This section reports on a search among 9 point defects in crystals that contain tellurium for one with a change in volume per atom of −1.5 %, with a tolerance of 0.2 %. Each candidate is calculated in turn with PBE+D3(BJ) in Quantum ESPRESSO.

The candidates and their distances to the site's neighbours, as known from earlier calculations, are summarised below.

```
candidate,crystal structure,defect,mean distance to neighbours (Å)
BiSb3Te3Se3,R3m,"As-doped, cell of 30 atoms",2.79
BiSb3Te4Se2,P1,"Br-doped, cell of 30 atoms",3.08
Cd4TeSe3,Cm,25% Sb,2.81
BiSbTe2S,R3m,14.3% Pb,2.87
Cd2HgTe2Se,P3m1,25% As,2.62
Bi2TeI,R-3m,12.5% Br,3.03
Sb2Te2S,P1,"Bi-doped, cell of 30 atoms",2.78
HgTe,zinc blende,25% Sb,2.75
Sb4Te5Se,Pm,10% P,2.94
```

Within point defects in crystals that contain tellurium, earlier results suggest that the change in volume per atom is mostly larger where the distance to the site's neighbours is larger. The candidates are chosen with this in mind.

1. The first candidate is BiSbTe2S with 14.3% Pb, whose change in volume per atom comes out as 0.1 %.
2. The last result is too high, so a crystal with a smaller distance to the site's neighbours was taken next: HgTe with 25% Sb, with a distance to the site's neighbours of 2.75 Å. It gave −1.5 %.

As this agrees with the target of −1.5 %, the crystal in question is the one sought, found after two runs.